Screening crystals of space group Cm that contain phosphorus for a given band gap

This section looks for a crystal among 11 crystals of space group Cm that contain phosphorus whose band gap is 0.266 eV, give or take 0.050 eV. Candidates are calculated one by one with LDA in SIESTA.

For reference, the following table lists the formation energy of each candidate, taken from earlier calculations.

| candidate | formation energy (eV/atom) |
|---|---|
| Ga2In4Sb3P3 | −0.13 |
| AlGa3P4 | −0.44 |
| AlGaIn4As3P3 | −0.27 |
| AlGa5As2P4 | −0.41 |
| Ga5As3P2 | −0.35 |
| AlGa4Sb2P3 | −0.28 |
| In5As3P2 | −0.21 |
| Al3Ga3SbAs3P2 | −0.38 |
| Ga3InAs2P2 | −0.32 |
| Al2GaIn5As2P6 | −0.29 |
| Al5As3P2 | −0.53 |

Earlier results for crystals of space group Cm that contain phosphorus show that those with a higher formation energy mostly have a smaller band gap, which helps guide the choice here.

First up is Al5As3P2, which gives 1.341 eV. Since the result is above the target, the next candidate should have a higher formation energy. We pick Al2GaIn5As2P6 (−0.29 eV/atom), which gives 0.613 eV. A linear estimate from the last two results points to a formation energy near −0.18 eV/atom. The nearest remaining candidate is In5As3P2, at −0.21 eV/atom, which yields 0.000 eV. The last two results, joined by a straight line, suggest a formation energy of about −0.24 eV/atom. The closest remaining match is AlGaIn4As3P3, with −0.27 eV/atom, giving 0.291 eV. So this crystal is the one sought, found in four runs.